A worked search: matching a target density of states near the Fermi level among crystals that contain niobium

The task is to pick, from 14 crystals that contain niobium, the one whose density of states near the Fermi level is 0.60 states/eV per atom within 0.01 states/eV per atom. We work through the candidates one by one, using PBE in GPAW. Before these calculations, the crystal structures had been relaxed with a different method, PBEsol.

We already have the mean atomic mass for all the candidates, as listed here.

```
candidate	structure	mean atomic mass (u)
Nb2W2C3	I4/mmm	84.2
NbCrSi	P-62m	57.7
Nb2SnC	P6_3/mmc	79.1
Hf2Nb2Si3Ge	Pm	87.5
NbMo3N4	P-3m1	54.6
ZrNb2N3	P-3m1	53.2
Ti3NbN4	Pm-3m	36.6
TiNb2CN2	P-3m1	45.6
NbAs2	I4/mmm	80.9
NbVSe4	Cmmm	76.6
Nb2GaC	P6_3/mmc	66.9
NbOs2	cubic Laves	157.8
NbAl	I4_1/amd	59.9
TaNbCN	P3m1	75.0
```

A useful pattern from earlier results: among crystals that contain niobium, a higher mean atomic mass mostly comes with a higher density of states near the Fermi level. We will use this as a guide.

Starting with TiNb2CN2, we get a density of states near the Fermi level of 0.42 states/eV per atom. The result is below the target. Following the rule of thumb, we move to a higher mean atomic mass and choose NbVSe4 (76.6 u), which gives 0.72 states/eV per atom. If the mean atomic mass and the result were linked by a straight line, the target would sit at about 64.2 u. We choose Nb2GaC, whose mean atomic mass of 66.9 u is closest, and get 0.42 states/eV per atom. A linear estimate from the last two results suggests a mean atomic mass of about 72.7 u. Among the crystals still left, TaNbCN is nearest, at 75.0 u. Its result is 0.60 states/eV per atom. We are now close enough to the target of 0.60 states/eV per atom, and this crystal is the one we wanted.